Calculations with r2SCAN0 in the unnamed plane-wave code are used to find the share of O replaced by Se at which the band gap of Cu2O (Pn-3m) equals 3.385 eV to within 0.020 eV. Runs can only be made at the following settings: 0, 25, 50, 75 and 100 %.

A first run at 75 % gives a value of 3.450 eV. Since the value is too high and one run does not show the trend, the next run is at 50 %. Result: 3.388 eV. The search ends here, since the result is close enough to the target. Total: two runs.